Using PBE in Quantum ESPRESSO, we compute the minimum direct gap of 14 crystals of four elements one by one until a candidate reaches 3.864 eV within 0.100 eV.

Earlier calculations give the following values of formation energy for the candidates.

\begin{tabular}{lrr}
\hline
candidate & structure & formation energy (eV/atom) \\
\hline
Rb2TaNbO6 & Fm-3m & -2.4963 \\
In2Cd3GeO8 & Cm & -1.3051 \\
GaCo4AuS8 & F-43m & -0.4219 \\
CsCaLiF4 & P4/mmm & -3.0404 \\
ZnBeCdTe3 & P3m1 & -0.3581 \\
Ca8ZnSnO10 & R-3m & -2.5561 \\
Ba2TiSnO6 & Fm-3m & -2.6045 \\
NaLiNb2Se6 & R3 & -0.7270 \\
LaScTa2O8 & Cm & -3.1270 \\
Sr4NbBiO8 & C2/m & -2.4603 \\
HfAl2CdO6 & P-3m1 & -2.5678 \\
NaLiTa2O4 & P-3m1 & -2.2691 \\
Y2ScAlO6 & Cm & -3.2702 \\
CsTlBrF2 & Imm2 & -1.8850 \\
\hline
\end{tabular}

The choice of candidates follows a trend seen in earlier results for crystals of four elements. In these, a higher formation energy usually comes with a smaller minimum direct gap.

We start with HfAl2CdO6 and obtain a minimum direct gap of 1.833 eV. The value falls short of the target. We therefore choose LaScTa2O8, whose formation energy is lower at −3.1270 eV/atom, and obtain 3.818 eV. This crystal is therefore the one we look for, and the search ends.